The task is to find the strain along [1-100] under uniaxial stress at which AlB5N6 (P3m1) has a band gap of 3.93 eV, within 0.02 eV. I use r2SCAN+D3(BJ) in VASP for the calculations. All calculations start from structures relaxed with another method, PBE. For this exercise, runs are possible at -2, -1, 0, +1 and +2 % only.

The first calculation is at -1 %. It gives 3.72 eV.

The value is below the target. With a single run I cannot tell the direction, so I try -2 % next and get 3.56 eV.

The linear estimate from the last two runs is about +0.3 %. I use 0 %, the nearest available setting, which gives 3.87 eV.

I keep going the same way, to +1 %, since the last step was right but too short. It yields 3.92 eV.

This meets the target of 3.93 eV within the tolerance, and the search stops.